Finding a crystal with a given net spin moment per atom among films that contain boron

Among 11 films that contain boron, we looked for a crystal whose net spin moment per atom came to 0.343 μB, to within 0.030 μB, running PBE in VASP for one candidate at a time. The structures we used had already been relaxed with PBEsol, a different method from the one used here. Here is the density of states near the Fermi level for each candidate, as known from earlier calculations.

| candidate | crystal structure | film | DOS within 0.2 eV of the Fermi level (states/eV per atom) |
|---|---|---|---|
| Fe2MoB4(001) | – | 12 Å, Fe at the surface | 0.5 |
| Fe3NiB2(110) | Fmm2 | 7.2 Å | 0.7 |
| MnB(001) | Pnma | 8.1 Å | 0.6 |
| FeCoB2(100) | Pmn2_1 | 9.0 Å | 0.6 |
| Mn3BP2(100) | – | 8 Å, B at the surface | 0.7 |
| MnFe2Ni3B6(010) | – | 9 Å, Mn at the surface | 0.4 |
| Fe2Ni3PdB3(010) | – | 8 Å, Pd at the surface | 0.7 |
| FeB(001) | Pnma | 5.9 Å | 0.6 |
| MnAl2B6(10-11) | – | 12 Å, Mn at the surface | 0.3 |
| FeNiB(010) | – | 8 Å, Fe at the surface | 0.8 |
| FeOsMoB4(001) | – | 12 Å, Os at the surface | 0.5 |

Earlier results for films that contain boron showed that those with a higher density of states near the Fermi level mostly had a larger net spin moment per atom. We used that to guide the choice.

The search began with Fe3NiB2(110), at 1.075 μB. To bring the value down, the next pick had a lower density of states near the Fermi level. It was MnFe2Ni3B6(010), whose density of states near the Fermi level was 0.4 states/eV per atom, and the result was 0.140 μB. The value was too low. Next came Fe2MoB4(001), a crystal with a higher density of states near the Fermi level (0.5 states/eV per atom), and it gave 0.320 μB. So this crystal was the one, and the search ended.